To find the pressure that brings the lattice parameter b of Ti3VSi4 (Pm) to 3.536 Å (within 0.005 Å), a series of PBEsol calculations was run in VASP 6.6.1. Only the following settings can be checked: 0, 5, 10, 15 and 20 GPa.

Starting at 10 GPa yields 3.558 Å. So far the value is too high, and pressure usually shortens the lattice parameters. On that basis 20 GPa is next. Outcome: 3.513 Å. The next setting comes from a straight line through the last two runs, which hits the target at roughly 14.9 GPa. Nearest available is 15 GPa, with 3.534 Å. The result meets the target (3.536 Å) within tolerance. Search complete.